Which of 13 crystals of space group P4/nmm has a volume per atom of 26.593 Å³, within 0.500 Å³? Candidates are calculated one after another with SevenNet-0+D3(BJ) in SevenNet.

Known values of mean atomic mass for all candidates are listed below.

<table>
<tr><th>candidate</th><th>mean atomic mass (u)</th></tr>
<tr><td>SrZnSbF</td><td>73.44</td></tr>
<tr><td>SrPbF4</td><td>61.80</td></tr>
<tr><td>BaPbF4</td><td>70.09</td></tr>
<tr><td>AgI</td><td>117.39</td></tr>
<tr><td>Sb2Se2O</td><td>83.49</td></tr>
<tr><td>SrZnAsF</td><td>61.73</td></tr>
<tr><td>BaSnF4</td><td>55.34</td></tr>
<tr><td>ZrSO</td><td>46.43</td></tr>
<tr><td>SrZnPF</td><td>50.74</td></tr>
<tr><td>SrSnN2</td><td>58.59</td></tr>
<tr><td>CaPbF4</td><td>53.88</td></tr>
<tr><td>LaTeF</td><td>95.17</td></tr>
<tr><td>SrZnNF</td><td>46.50</td></tr>
</table>

In earlier results for crystals of space group P4/nmm, crystals whose mean atomic mass is higher mostly had a larger volume per atom. The search follows this rule within the family.

1. The first candidate is SrSnN2, with a volume per atom of 16.677 Å³.
2. With the result too low, LaTeF is chosen for its higher mean atomic mass of 95.17 u. It returns 22.730 Å³.
3. The value is below the target. A candidate with a higher mean atomic mass, AgI at 117.39 u, gives 29.596 Å³.

Results so far, together with the search rule, put the mean atomic mass of the sought crystal between 95.17 u and 117.39 u. Among the untried candidates, none lies in this range, so the search stops here after three runs. The closest value, 29.596 Å³, was that of AgI.